## Adjusting the biaxial strain in the (001) plane to obtain a target mean nearest-neighbour distance for LaRhGe3 (I4mm)

The question addressed here was at which biaxial strain in the (001) plane the mean nearest-neighbour distance of LaRhGe3 (I4mm) would equal 2.6156 Å to within 0.0010 Å. It was answered with PBE calculations in GPAW. The grid of settings comprised -1, 0, +1 and +2 % only.

Starting at 0 %, we obtained 2.6046 Å. The value obtained so far was too low. Since stretching a crystal usually moves its atoms apart, the next run used +1 %, which gave 2.6154 Å. This agreed with the target of 2.6156 Å within the tolerance, and no more runs were needed after two runs.